The task is to find, among 12 crystals that contain scandium, one with a maximum zone-centre phonon frequency without LO shift of 649.70 cm⁻¹, within 20.00 cm⁻¹. Candidates are calculated one by one with SevenNet-0 in SevenNet 0.13.0.

The volume per atom of every candidate has been calculated before. These values appear in the table.

| candidate | structure | volume per atom (Å³) |
|---|---|---|
| ScTa2GaO8 | Imm2 | 11.7 |
| ScGaN2 | P3m1 | 13.3 |
| SrSc2HfO6 | Imm2 | 12.9 |
| ScCd2Ru | Heusler | 19.0 |
| LaLuSc2O6 | P-3m1 | 14.3 |
| NaMg4Sc | F-43m | 25.5 |
| ScAl2GaN4 | P3m1 | 11.8 |
| Sc2GeTe2S2 | I-4m2 | 24.9 |
| ScNbFe4 | F-43m | 13.5 |
| La2LuScO6 | P3m1 | 14.5 |
| LiScRhSb | F-43m | 16.8 |
| YScAlN3 | Imm2 | 11.8 |

Earlier results for crystals that contain scandium show that a larger volume per atom mostly goes with a lower maximum zone-centre phonon frequency without LO shift. This guides the choice among these candidates.

ScTa2GaO8 is calculated first and gives 805.63 cm⁻¹.

Since the result is too high, the next choice is La2LuScO6, with a larger volume per atom of 14.5 Å³. The calculation gives 641.78 cm⁻¹.

The result matches the target within the tolerance. The search ends with this crystal after two runs.